This search goes through 8 crystals of space group R3m for an effective electron mass of 0.19 mₑ, within 0.04 mₑ. vdW-DF-cx calculations in SIESTA treat one candidate at a time. The structures used here are PBEsol relaxations.

The table lists the minimum direct gap of each candidate, taken from earlier calculations.

```
candidate   minimum direct gap (eV)
CaAsCN                          1.5
CaPCN                           1.7
ScZnAlO4                        3.4
CdPbSeS                         1.0
Zn3Cd5Se7S                      0.8
MgZn2CdS4                       1.8
AlIn4P5                         1.1
Al2AsP                          2.2
```

For crystals of space group R3m, earlier results link a larger minimum direct gap to a larger effective electron mass in most cases, which helps pick the next candidate.

For Al2AsP, the first candidate, the effective electron mass comes out as 0.32 mₑ.

Since the value is too high, MgZn2CdS4 is tried next for its smaller minimum direct gap of 1.8 eV. It gives 0.18 mₑ.

This crystal meets the target of 0.19 mₑ, and the search ends after two runs.